**Status of the search among crystals that contain sodium for a wanted minimum direct gap**

Among 12 crystals that contain sodium, I am looking for one with a minimum direct gap of 4.24 eV, within 0.20 eV. I calculate the minimum direct gap one candidate at a time with HSE06@PBE in GPAW. All structures were relaxed beforehand with PBE, and I kept them fixed for the calculations reported here.

The following table lists the known mean atomic mass for each candidate.

| candidate | structure | mean atomic mass (u) |
|---|---|---|
| NaSbF4 | R-3m | 37 |
| KNaZn2F6 | Fm-3m | 31 |
| NaAg2SbS4 | I-42m | 61 |
| NaBiO2 | C2/m | 66 |
| Na2TaNbO6 | R-3 | 42 |
| NaHF2 | R-3m | 15 |
| NaLiCl2O8 | Amm2 | 19 |
| Na2H2SO | Pm | 16 |
| NaS | P-62m | 28 |
| Na6TaNbO16 | C2 | 28 |
| BaNaHfBiO6 | F-43m | 64 |
| Na3ClO | Pm-3m | 24 |

Among crystals that contain sodium, earlier results show that a higher mean atomic mass mostly goes with a smaller minimum direct gap. I let this guide which candidate to try. The first candidate is BaNaHfBiO6, with a minimum direct gap of 2.84 eV. The value is below the target. I therefore chose NaAg2SbS4, with its lower mean atomic mass of 61 u, and got 1.70 eV. Against the rule of thumb, NaAg2SbS4 took the result further from the target. The mean atomic mass is clearly not the only factor, and the search goes on. Since the result is too low, I moved to NaSbF4, whose mean atomic mass is lower at 37 u. The result is 5.00 eV. Drawing a straight line through the two latest results suggests a mean atomic mass of roughly 43 u. The closest remaining crystal is Na2TaNbO6, at 42 u, which yields 4.11 eV. This crystal is the one that matches the target of 4.24 eV, so the search is complete.